Among 11 crystals of space group P-4m2 that contain platinum, a crystal is sought whose longitudinal speed of sound equals 5.478 km/s to within 0.020 km/s. Candidates are calculated one after the other with PBEsol in the unnamed code.

The following table lists the mean nearest-neighbour distance of the candidates, taken from earlier calculations.

| candidate | mean nearest-neighbour distance (Å) |
|---|---|
| Ti2Al2Cu2PtIr | 2.62 |
| Ti2Al2Cu2PtRh | 2.61 |
| Ti2Al2Cu2PdPt | 2.63 |
| TaPt2Mo5 | 2.56 |
| Ti2Al2NiCu2Pt | 2.57 |
| Ti2Pt2SiGe | 2.54 |
| TiPt2Mo5 | 2.53 |
| NbPt2Mo5 | 2.56 |
| Sc2PdPtSb2 | 2.72 |
| Ti2NiPtGe2 | 2.46 |
| Pt2WMo5 | 2.55 |

In earlier results for crystals of space group P-4m2 that contain platinum, the mean nearest-neighbour distance and the longitudinal speed of sound mostly move in opposite directions: a larger mean nearest-neighbour distance goes with a lower longitudinal speed of sound. This is used to select candidates. The first crystal calculated is NbPt2Mo5, with the result 5.591 km/s. With the value too high, Ti2Al2NiCu2Pt is chosen next for its larger mean nearest-neighbour distance of 2.57 Å. Its result is 5.466 km/s. The search is complete, since this crystal meets the target, 5.478 km/s.